Our goal here is a volume per atom of 22.86 Å³ for ScVAs2Br2 (Pm), within 0.01 Å³. We vary the strain along [010] under uniaxial stress and calculate each setting with PBE+D3(BJ) in GPAW. The runs are limited to 0, +0.5, +1 and +1.5 %, and nothing in between.

The first run, at +1.5 %, gives 22.97 Å³. Right now we are too high. Here the physics helps: stretching a crystal usually gives it more volume. That points us to +1 %, which gives 22.91 Å³. A straight line through the last two runs hits the target at about +0.58 %. The nearest setting we can use is +0.5 %, and it gives 22.85 Å³. That falls inside the tolerance around the target, and we are done after three runs.